Selection of a crystal from films that contain selenium by its surface energy

We screen 13 films that contain selenium for a surface energy of 0.41 J/m², allowing 0.01 J/m², with sequential PET-OMat-S calculations in UPET. The table below gives the mean nearest-neighbour distance of every candidate from earlier calculations.

| candidate | crystal structure | film | mean nearest-neighbour distance (Å) |
|---|---|---|---|
| Pb4TeSeS2(100) | C2/m | 14.1 Å | 2.8347 |
| Cd3SeS2(100) | Imm2 | 10.4 Å | 2.5472 |
| ScSe(001) | rock salt | 5.4 Å | 2.7076 |
| PtSnSe4(110) | Imma | 8.2 Å | 2.5185 |
| InAgSe2(110) | I-42d | 4.4 Å | 2.5604 |
| NbPSe(100) | Immm | 6.9 Å | 2.4532 |
| SnPbSeS(11-20) | R3m | 8.5 Å | 2.7205 |
| CdHgSeS(11-20) | P3m1 | 6.4 Å | 2.5499 |
| Pb5TeSe4(11-20) | R-3m | 8.7 Å | 2.9141 |
| Cd4HgSe4S(11-20) | R3m | 4.3 Å | 2.5724 |
| In2SeS(100) | Pmn2_1 | 8.2 Å | 2.5288 |
| Sc2GeTe3Se(010) | Imm2 | 5.9 Å | 2.7187 |
| BiSbSe3(100) | Pnma | 11.6 Å | 2.7251 |

The choice of candidates follows a trend seen in earlier results for films that contain selenium. In these, a larger mean nearest-neighbour distance usually comes with a lower surface energy. We start with Cd4HgSe4S(11-20) and obtain a surface energy of 0.19 J/m². This is too low, so we turn to a crystal with a smaller mean nearest-neighbour distance: PtSnSe4(110), with a mean nearest-neighbour distance of 2.5185 Å, gives 0.40 J/m². With this result inside the tolerance, the search identifies this crystal and concludes after two runs.